## Screening crystals that contain aluminium for a target band gap

We search 10 crystals that contain aluminium for a band gap of 1.7 eV, within 0.1 eV, with one r2SCAN+D3(BJ) calculation in GPAW per candidate. Structural relaxation was carried out beforehand with r2SCAN.

The mean atomic mass of each candidate is already known:

| candidate | mean atomic mass (u) |
|---|---|
| AlAuSe2 (I-42d) | 95.47 |
| AlGa5Sb6 (C222) | 92.18 |
| AlGa4As5 (Cm) | 68.05 |
| Al3GaP4 (Cc) | 34.32 |
| Al4As3P (Pmm2) | 45.46 |
| AlInAs2 (P-3m1) | 72.91 |
| AlGa2As2P (Imm2) | 57.87 |
| Al3In3AsP5 (Cm) | 54.60 |
| Al3SbAs2 (I-4m2) | 58.76 |
| AlGa2N3 (Immm) | 34.74 |

For crystals that contain aluminium, earlier results indicate that the band gap is mostly smaller where the mean atomic mass is higher. This guides the choice.

AlGa2N3 comes first and gives 1.9 eV. Being too high, the result calls for a higher mean atomic mass. Al4As3P, with 45.46 u, gives 1.7 eV. This is the crystal sought, and the search ends.